At which strain along [110] under uniaxial stress does the transverse strain of Ba2ZrO4 (I4/mmm) come to -0.371 %? We accept results within 0.080 %. The calculations use rigid-ion Morse in LAMMPS. The runs are limited to -3, -1.5, +1.5 and +3 %.

The first result, at +3 %, is -0.788 %. It is known that a crystal that is stretched in one direction usually shrinks across it. The current value is too low, so the next setting was -1.5 %. This run gave 0.432 %. A linear estimate from the last two runs gives about +1.5 %. The closest setting we have is +1.5 %. The run there gives -0.406 %. This result is within the tolerance. The search took three runs in total.